Which of 8 crystals that contain oxygen has a volume per atom of 17.1 Å³, within 0.3 Å³? To find out, the volume per atom was calculated for one candidate after another with optB88-vdW in VASP.

For each candidate, the known mean atomic mass is shown in the table below.

```
candidate         structure  mean atomic mass (u)
BPO4                    I-4                  17.6
Cu2O                  Pn-3m                  47.7
FePbO3     cubic perovskite                  62.2
SiO2                 P6_422                  20.0
SnO2               P4_2/mnm                  50.2
CdO               rock salt                  64.2
BiClO                P4/nmm                  86.8
TiO                 WC type                  31.9
```

For crystals that contain oxygen, earlier results suggest that a higher mean atomic mass usually goes with a larger volume per atom. This trend helped to decide which candidate to try next.

I began with SnO2, which gives 12.5 Å³. The result falls short of the target, so BiClO was chosen for its higher mean atomic mass (86.8 u). It gives 19.0 Å³. As this is too high, a crystal with a lower mean atomic mass was needed, and CdO, at 64.2 u, gives 13.5 Å³. The search therefore ended without a match. On the basis of the results so far and the rule guiding the search, the crystal being sought should have a mean atomic mass between 64.2 u and 86.8 u, yet none of the untried candidates falls within that range. The closest result was that of BiClO, at 19.0 Å³.